Identifying a crystal with a given density among crystals of three elements

Using mBEEF in VASP, we calculated the density for one candidate at a time in order to find which of 13 crystals of three elements reaches 3.187 g/cm³ within 0.400 g/cm³. The mean atomic mass, which is already known for every candidate, is listed below.

```
candidate     structure  mean atomic mass (u)
Ca4ClF7              Pm                  27.4
La3ScO            Pm-3m                  95.5
ZrHf3N4          P4/mmm                  85.3
Nb6AlPb            Pm-3                  99.0
LuVO4            I4_1/a                  48.3
PbTiO3             P4mm                  60.6
Sn2SeS3            R-3m                  68.8
ZrSiO4            F-43m                  30.6
TiNbN2           P4/mmm                  42.2
ScPdAs     half-Heusler                  75.4
Mg2Cd3Te5         I-4m2                 102.4
TaW2Mo          Heusler                 161.1
GaAlP2            P-4m2                  39.7
```

Earlier data for crystals of three elements suggest that the mean atomic mass and the density vary together: where the mean atomic mass is higher, the density is mostly higher as well. The choice of candidates followed this pattern.

1. For the first candidate, ZrSiO4, the calculation gave 2.201 g/cm³.
2. Since the value was too low, TiNbN2 was calculated next, its mean atomic mass of 42.2 u being higher. The result was 6.974 g/cm³.
3. The result lies above the target. The next candidate, GaAlP2, has a lower mean atomic mass (39.7 u) and gave 3.226 g/cm³.

This crystal thus satisfies the target of 3.187 g/cm³ and concludes the search.